**Which thickness of a film with (100) faces brings Mg3Zn2O5 (C2/m) to the target mean nearest-neighbour distance?**

At which thickness of a film with (100) faces does the mean nearest-neighbour distance of Mg3Zn2O5 (C2/m) come to 2.0138 Å, within 0.0080 Å? We answer this with PBEsol calculations in VASP. We can only run the calculation at 4.3, 8.7, 13 and 17.3 Å.

Our first run is at 17.3 Å and gives 2.0387 Å. A first run at the outermost setting gave a value that was too high. The only way to go from there is toward the other end, so we tried 13 Å next and got 2.0157 Å. We have our answer: 13 Å, with a result of 2.0157 Å. That took two runs.